Using VASP 6.6.1 with r2SCAN+rVV10, we search for the pressure that brings the density of CrF6 (R-3) to 3.760 g/cm³ within 0.030 g/cm³. Calculations are available only at 0, 2, 4 and 6 GPa.

The run at 2 GPa returns 3.611 g/cm³. The current value is too low, and pressure raises the density. The search therefore moves to 4 GPa, with 3.780 g/cm³.

With this result within tolerance, the search for 3.760 g/cm³ ends. An exact 3.760 g/cm³ would follow at about 3.76 GPa, interpolated between runs.